For HfAsI (P3m1), which biaxial strain in the (0001) plane brings the minimum direct gap to 2.5 eV, give or take 0.1 eV? We find out by running G0W0@PBE in ABINIT. For the structures, we relied on a prior relaxation with PBE+D3(BJ). Only the settings -2, -1, 0 and +1 % can actually be computed here.

At 0 %, the first result is 2.3 eV.
Too low so far. A second run at -1 %, to learn the direction, gives 2.2 eV.
The last step went the wrong way, and a run at +1 %, on the other side, gives 2.5 eV.
That meets the target, so we stop after three runs.